I wanted to find the biaxial strain in the (111) plane at which FeSi (P2_13) has a density of 6.34 g/cm³ (tolerance 0.01 g/cm³), so I ran VASP with PBE at several settings. Runs are possible only at -1, 0, +1 and +2 %.

Starting at +1 %, I got a value of 6.24 g/cm³.

The last result was too low, and since stretching a crystal usually lowers its density, 0 % was the sensible next setting. That run gave 6.34 g/cm³.

Close enough to the target, so I stopped here.